### Tuning the maximum zone-centre phonon frequency without LO shift of NaO (P-62m) by biaxial strain in the (11-20) plane

This search looks for the biaxial strain in the (11-20) plane that gives NaO (P-62m) a maximum zone-centre phonon frequency without LO shift of 834 cm⁻¹, within 1 cm⁻¹. All runs use PBE in VASP 6.6.1. The available settings are -2.4, -1.6, -0.8 and 0 %. No others can be run.

The search starts at 0 %, which gives 828 cm⁻¹. Run one was at an extreme setting. The value was below the target. Only one direction is left to search. -0.8 % was tried next. Result: 834 cm⁻¹. This lies within the tolerance. The search ends.